# Number of layers as a control on the band gap of CuCl2 (C2/m)

We sought the number of layers at which the band gap of CuCl2 (C2/m) reached 0.713 eV to within 0.006 eV, using r2SCAN+D3(BJ) calculations in the unnamed code. The search was limited to the settings for which runs were possible, namely 1, 2, 3 and 4 layers.

The search began at 3 layers, with a result of 0.730 eV. As the value was too high and the direction unclear, we made a second run at 1 layer. The result was 0.837 eV.

The previous step led away from the target, so 4 layers came next. It gave 0.714 eV. This met the target of 0.713 eV within the tolerance after three runs in total.